Task: find the biaxial strain in its plane at which the density of states near the Fermi level of Fe2SbPSe6 (single layer) reaches 0.598 states/eV per atom, within 0.010 states/eV per atom. Calculations with revPBE in GPAW answer this. All crystals were relaxed with PBEsol first. The available settings are 0, +1.5, +3 and +6 %, and nothing in between can be run.

At 0 %, the first result is 0.828 states/eV per atom. Already at an end of the range, the first run gave a value that is too high. That leaves settings on one side only. Next is +1.5 %, which gives 0.783 states/eV per atom.

From the last two runs, a linear estimate gives roughly +7.7 %. +6 % is the nearest setting on offer, and it yields 0.593 states/eV per atom. Here the search ends, since the result is within the tolerance.

Every run mentioned so far is collected in the following table, first to last.

```json
[
  {"strain (%)": 0, "DOS within 0.2 eV of the Fermi level (states/eV per atom)": 0.828},
  {"strain (%)": 1.5, "DOS within 0.2 eV of the Fermi level (states/eV per atom)": 0.783},
  {"strain (%)": 6, "DOS within 0.2 eV of the Fermi level (states/eV per atom)": 0.593}
]
```